This section finds the uniaxial strain along z giving SnTe (rock salt) a volume per atom of 32.74 Å³, within 0.06 Å³, using PBE calculations in the unnamed plane-wave code. Runs exist for -2.5, -2, -1.5, -1, -0.5, 0, +0.5, +1, +1.5, +2, +2.5 and +3 % only. Other settings are not covered.

The first run, at +2 %, gives 33.57 Å³.
0 % is chosen next. The value so far is too high, and stretching a crystal usually gives it more volume. The run with 0 % gives 32.91 Å³.
A linear estimate based on the last two runs gives -0.52 %. The closest available setting is -0.5 %. It yields 32.75 Å³.
That lies within the tolerance, so no further runs are made.